For InF3 (ReO3 type), a density of 4.103 g/cm³ is targeted, with a tolerance of 0.007 g/cm³. The biaxial strain in the (110) plane is varied, and each setting is calculated with LDA in CP2K 2026.2. The search is restricted to -3, -2, -1 and 0 %, since runs are possible at these settings alone.

The search begins at -2 %, which gives 4.185 g/cm³. The last result was too high. The correction follows from the fact that stretching a crystal usually lowers its density. The next run was made at -1 %. This gave 4.141 g/cm³. A straight line through the last two runs reaches the target at about -0.1 %. The nearest available setting is 0 %, which gives 4.099 g/cm³. The target was 4.103 g/cm³, and this result lies within the tolerance. The search therefore ends.